We want to find the pressure at which Mg3ZnO4 (Pm-3m) has a density of 4.69 g/cm³, allowing 0.02 g/cm³ either way. Each run is a calculation with PBEsol in VASP. Runs are available at 0, 5, 10, 15 and 20 GPa and at no other settings.

Our starting point is 0 GPa, which gives 4.44 g/cm³. The value so far is too low. We know that pressure raises the density, so the next setting to try is 5 GPa. It gives 4.57 g/cm³. From a linear estimate through the last two runs we get about 9.6 GPa, so we run at the nearest available setting, 10 GPa. It gives 4.69 g/cm³. This lies within the tolerance, so we are done.

For reference, here are all the runs from this section, in the order they were carried out.

| pressure (GPa) | density (g/cm³) |
|---|---|
| 0 | 4.44 |
| 5 | 4.57 |
| 10 | 4.69 |